## Which biaxial strain in the (001) plane gives AlB2N3 (P-4m2) the wanted minimum direct gap

The minimum direct gap of AlB2N3 (P-4m2) was to be brought to 3.178 eV, within 0.007 eV, by choosing the biaxial strain in the (001) plane. Each run used PBEsol in Quantum ESPRESSO 7.5. Runs were possible only at 0, +0.5, +1 and +1.5 %.

The search started at 0 %, which gave 3.217 eV. Since the opening run sat at the edge of the available settings and came out too high, only one direction was left to search. +0.5 % followed and returned 3.174 eV.

As this lay within the tolerance, the search stopped here, having used two runs. Interpolated between runs, the setting for exactly 3.178 eV was about +0.453 %.